At which biaxial strain in the (0001) plane does the minimum direct gap of Sc4InN5 (R-3m) reach 1.257 eV, to within 0.010 eV? Calculations with PBEsol in VASP 6.6.1 can answer that. The search is confined to -1.6, -0.8, 0, +0.8 and +1.6 %, as these are the only settings at which runs can be made.

Starting at 0 %, the calculation gives 1.327 eV.

That is too high, and one run does not show which way to go, so a second run is made at +1.6 %. It gives 1.447 eV.

Drawing a straight line through the last two results points to roughly −0.93 %. The closest setting on offer, −0.8 %, yields 1.261 eV.

This lands close enough to the target of 1.257 eV, and the search stops there.